### Worked exercise: searching films with (110) faces for a given ionisation energy

Our target is an ionisation energy of 5.653 eV, with a tolerance of 0.100 eV. The candidates are 12 films with (110) faces. We compute their ionisation energies one by one with HSE06@PBE in GPAW. All crystal structures had been optimized with PBE before the calculations.

Before starting, we collect the band gap of each candidate. These results come from earlier calculations and appear in the table below.

| candidate | crystal structure | film | band gap (eV) |
|---|---|---|---|
| K4Na2Te3(110) | – | 8 Å, K at the surface | 2.45 |
| K2BrCl(110) | P4/mmm | 6.6 Å | 5.74 |
| MgZnTe2(110) | Pmc2_1 | 7.8 Å | 2.86 |
| GeSe2(110) | I-42d | 8.6 Å | 2.42 |
| LaOF(110) | half-Heusler | 6.1 Å | 4.80 |
| Pb2SeS(110) | P4/mmm | 6.1 Å | 1.96 |
| ZnGeP2(110) | I-42d | 5.8 Å | 0.91 |
| Cd5Te3Se2(110) | – | 12 Å, Se at the surface | 1.57 |
| SiGe(110) | zinc blende | 5.9 Å, H-capped | 2.17 |
| BaSrCl4(110) | – | 10 Å, Sr at the surface | 5.81 |
| NaCl(110) | rock salt | 10.0 Å | 5.52 |
| Na5La3Lu2O10(110) | – | 8 Å, Lu at the surface | 3.55 |

Among films with (110) faces, a larger band gap mostly goes with a higher ionisation energy. This is known from earlier results. It helps us choose the next candidate. A first calculation for Pb2SeS(110) yields an ionisation energy of 4.808 eV. Too low. Next comes Na5La3Lu2O10(110), with a larger band gap of 3.55 eV. It yields 5.635 eV. This is within the tolerance. So this crystal is the one we were looking for.